Finding among crystals that contain calcium a crystal with a given density

Which of 13 crystals that contain calcium has a density of 4.789 g/cm³, within 0.200 g/cm³? The density is calculated for one candidate at a time with PET-MAD-S 1.6 in UPET.

Each candidate's mean atomic mass is already known. The table below lists these values.

```
candidate,structure,mean atomic mass (u)
Ca2SnS4,Ama2,47
SrCa2F6,P-3m1,31
CaSO4,F-43m,23
Ca3Hg3As2P,P-6,100
CaSnN2,R-3m,47
CaCuAs,I4_1md,60
CaLiY6,P-6m2,73
CaPb2Sb2,P-3m1,140
CaAg,Cmcm,74
SrCaCu2P2,P-3m1,53
CaHg,CsCl type,120
CaMgBiF,P4/nmm,73
CaHgI3,R3c,124
```

Previous results for crystals that contain calcium point to a common trend, in which candidates with a higher mean atomic mass mostly have a higher density. This trend is used to pick the next candidate. For the first candidate, CaHg, the calculation gives 7.518 g/cm³. Since the value is too high, a candidate with a lower mean atomic mass is chosen next. This is CaCuAs, whose mean atomic mass is 60 u, and its result is 4.891 g/cm³. With this result inside the tolerance, the crystal is identified, and the workflow stops after two runs.